In this example, the pressure is sought at which the density of InTe (rock salt) reaches 7.03 g/cm³, within 0.03 g/cm³. The question is answered by calculations with PBEsol in VASP. It should be kept in mind that runs are possible at 0, 1, 2 and 4 GPa and at no other settings.

The search is started at 0 GPa, where 6.88 g/cm³ is obtained. So far the result is too low. It is known that pressure raises the density. Accordingly, 1 GPa is tried next, and 7.02 g/cm³ is obtained. The difference from the target, 7.03 g/cm³, is now within the tolerance, so the search can be ended.